### Looking through crystals that contain cobalt to match a required density of states near the Fermi level

The task was to find which of 14 crystals that contain cobalt had a density of states near the Fermi level of 0.71 states/eV per atom, within 0.02 states/eV per atom. The density of states near the Fermi level was calculated with LDA in SIESTA 5.4.2 for one candidate at a time. All crystals had first been relaxed with PBEsol, and these structures were then used for the calculations.

The table below gives the mean atomic mass of every candidate, which was known before the search.

| candidate | structure | mean atomic mass (u) |
|---|---|---|
| NbAlCo2 | P4/mmm | 59 |
| Co2Ni3 | Immm | 59 |
| Co3Mo3Si2GeSn | Pm | 71 |
| Co4PdPt3 | Pmmm | 116 |
| Fe5Co4Pd | P4/mmm | 62 |
| Co6Cu | R-3m | 60 |
| MnCoNi6 | Pmm2 | 58 |
| CoRu | Pm | 80 |
| FeCo2Pd | P-6m2 | 70 |
| Zr3Co3SiGe2 | P-62m | 69 |
| Co2SiGe | Pmn2_1 | 55 |
| CoAg | WC type | 83 |
| Zr2CoNiSi4 | Pm | 52 |
| HfCoNiSi2 | I-4m2 | 70 |

The choice was guided by earlier results for crystals that contain cobalt, in which a higher mean atomic mass was mostly found together with a higher density of states near the Fermi level.

1. The search began with CoAg. Its density of states near the Fermi level came out as 1.34 states/eV per atom.
2. To bring the value down, a candidate with a lower mean atomic mass was needed. The choice was Co2SiGe, at 55 u, and its result was 0.72 states/eV per atom.

This crystal was therefore the one sought, found after two runs.